Using PBEsol in GPAW, we determine at which thickness of a film with (11-20) faces the minimum direct gap of MgZnSe2 (P3m1) comes to 2.487 eV, within 0.030 eV. The data set covers the settings 4.1, 6.1, 8.2 and 10.2 Å and no others.

Run one is made at 4.1 Å. It gives 2.912 eV. The search began at one boundary of the settings, where the value proved too high. Moving to the only side left, it tries 6.1 Å and finds 2.494 eV. That result is close enough to the target of 2.487 eV, and no further runs are needed.